### Selection of a candidate from crystals of space group Cm on the basis of bulk modulus

Which of 15 crystals of space group Cm has a bulk modulus of 136.3 GPa within 5.0 GPa? To answer this, candidates were calculated one after another using SevenNet-0+D3(BJ) as implemented in SevenNet. Earlier calculations provide the volume per atom for every candidate. These values are collected in the following table.

| candidate | volume per atom (Å³) |
|---|---|
| ZrHf2Se4S2 | 23.22 |
| NaLi3Ta2Nb2O12 | 14.82 |
| AlGaSbAs | 25.57 |
| TaNbGa2O8 | 12.75 |
| AlGa4InAs6 | 23.72 |
| Sc2Sb2Te3Se3 | 27.47 |
| Mg2ZrTi3O10 | 12.02 |
| In2SiGeO7 | 12.70 |
| In3Se2S | 28.49 |
| AlIn2PN2 | 16.93 |
| MgCdHgO3 | 15.32 |
| La2SiGeO7 | 15.30 |
| Hf4SN4O | 19.86 |
| Al2Ga2Sb3As | 27.28 |
| MgZnCdO3 | 13.44 |

The choice of the next candidate draws on earlier results for crystals of space group Cm, in which a larger volume per atom was mostly accompanied by a lower bulk modulus. The first calculation, for La2SiGeO7, yields a bulk modulus of 104.5 GPa. This is too low, so a crystal with a smaller volume per atom was chosen next: Mg2ZrTi3O10, with a volume per atom of 12.02 Å³. It gives 155.5 GPa. A linear estimate from the two most recent results places the target near a volume per atom of 13.25 Å³. The nearest remaining candidate is MgZnCdO3, with 13.44 Å³, which yields 115.5 GPa. From the last two results, a linear estimate gives a volume per atom of approximately 12.70 Å³. Among the candidates not yet calculated, In2SiGeO7 (12.70 Å³) is nearest, and its value is 132.9 GPa. The search thus ends with this crystal, whose value agrees with the target of 136.3 GPa within the tolerance.